Crystals of space group Pm-3m: matching a target elastic constant C11

Target: an elastic constant C11 of 104.90 GPa, within 10.00 GPa. The candidates are 8 crystals of space group Pm-3m. Their elastic constant C11 is calculated one by one with SevenNet-l3i5 in SevenNet 0.13.0. Earlier calculations supply the mean nearest-neighbour distance. The table gives it for every candidate.

| candidate | mean nearest-neighbour distance (Å) |
|---|---|
| Ti3InN4 | 2.1902 |
| Hf3CrN4 | 2.2348 |
| Hf3InN4 | 2.2931 |
| La3GaO | 2.7325 |
| Zr3InN4 | 2.3245 |
| LaHo3N4 | 2.4998 |
| AlIn3N4 | 2.2984 |
| Ti3AlN4 | 2.1129 |

Earlier results for crystals of space group Pm-3m show a trend. Those with a larger mean nearest-neighbour distance mostly have a lower elastic constant C11. This guides the choice. The rule applies only to crystals of space group Pm-3m.

Hf3InN4 is calculated first. Its elastic constant C11 is 469.95 GPa. Too high. The next pick is La3GaO, whose mean nearest-neighbour distance is larger, at 2.7325 Å. The result is 90.67 GPa. The result is below the target. So a crystal with a smaller mean nearest-neighbour distance comes next: LaHo3N4, at 2.4998 Å. It yields 254.53 GPa. The search ends without a match. The results so far and the search rule put the wanted mean nearest-neighbour distance between 2.4998 Å and 2.7325 Å. No untried candidate falls in that range. The closest result came from La3GaO, at 90.67 GPa. The search took three runs.